Finding a set minimum direct gap among crystals of three elements

Aim: find which of 15 crystals of three elements has a minimum direct gap of 2.24 eV, within 0.20 eV. The minimum direct gap is calculated with r2SCAN in GPAW 26.7.0, one candidate at a time.

The formation energy of every candidate is known from earlier calculations:

| candidate | structure | formation energy (eV/atom) |
|---|---|---|
| YTaO4 | Cmmm | -3.416 |
| BSbO4 | I-4 | -1.760 |
| ZrSeO | half-Heusler | -1.678 |
| Cs2BrF | Heusler | -2.327 |
| BaCu2Se2 | I4/mmm | -1.016 |
| Cd3SeS2 | P3m1 | -0.792 |
| CsAg2Cl3 | Cmcm | -1.163 |
| AlIn2Sb3 | I-4m2 | -0.247 |
| ZnSn2O3 | C2/m | -1.344 |
| AlIn7N8 | P-42m | -0.251 |
| SrHfO3 | Pnma | -3.645 |
| RbS3Br | R3m | -0.439 |
| K2SnBr6 | P4/mnc | -1.492 |
| Na2GeO3 | Cmc2_1 | -1.929 |
| SiSn5C6 | P31m | 0.544 |

Earlier data on crystals of three elements: formation energy and minimum direct gap mostly move in opposite directions. So a higher formation energy points to a smaller minimum direct gap. This guides the selection.

First candidate: ZrSeO. Its minimum direct gap comes out at 1.66 eV. The last result is too low, so the search moves to a lower formation energy. Na2GeO3 (-1.929 eV/atom) gives 4.06 eV. The result is too high. Next is a crystal with a higher formation energy: BSbO4, with -1.760 eV/atom. It gives 3.79 eV. Status after three runs: no crystal found. The wanted formation energy lies between -1.760 eV/atom and -1.678 eV/atom, according to the data and the search rule. No candidate left to try has a formation energy in this window. The closest result came from ZrSeO (1.66 eV).